Matching a target maximum zone-centre phonon frequency without LO shift across crystals of space group Imm2

The goal is a maximum zone-centre phonon frequency without LO shift of 113.6 cm⁻¹, within 8.0 cm⁻¹, among 8 crystals of space group Imm2. We calculate candidates one by one with PBE in GPAW. We start from the bulk modulus of each candidate, which earlier calculations provide. These values appear in the table below.

```
candidate   bulk modulus (GPa)
Nb2CS                    221.9
GaIn2Sb2As                41.9
TaNbSb2                  131.5
Ga2InSb3                  41.8
TaVP2                    188.2
TaNbBi2                  111.9
AlGa2Sb2As                51.5
BaSrBi                    22.9
```

Earlier results for crystals of space group Imm2 show that those with a higher bulk modulus mostly have a higher maximum zone-centre phonon frequency without LO shift. We use this to guide the choice.

We start with AlGa2Sb2As, which gives 328.6 cm⁻¹. Since the value is too high, we try BaSrBi, which has a lower bulk modulus (22.9 GPa). It gives 109.5 cm⁻¹. So this crystal is the one we look for, found after two runs.